# Screening crystals that contain oxygen for a wanted Debye temperature

Task: find which of 10 crystals that contain oxygen has a Debye temperature of 743.46 K within 10.00 K, calculating the Debye temperature with SevenNet-l3i5 in SevenNet 0.13.0 for one candidate at a time.

Candidates with their known mean atomic mass:

| candidate | structure | mean atomic mass (u) |
|---|---|---|
| Ba3PbO | Pm-3m | 127 |
| SnSiO4 | P2 | 35 |
| MgSiO3 | C2/m | 20 |
| MgZnIn4O8 | F-43m | 48 |
| MgZnO2 | R3m | 30 |
| AlGaO3 | cubic perovskite | 29 |
| Zr2HfSiO8 | Cmmm | 43 |
| VMnO4 | Cmmm | 28 |
| Ba2GaSbO6 | P4/mmm | 56 |
| ZrO2 | P2_1/c | 41 |

For crystals that contain oxygen, earlier results link a higher mean atomic mass mostly to a lower Debye temperature. The next candidate is picked accordingly.

Ba3PbO comes first and yields 164.05 K. Below the target, so a lower mean atomic mass is needed: MgSiO3, at 20 u, gives 750.38 K. This crystal is therefore the answer, found after two runs.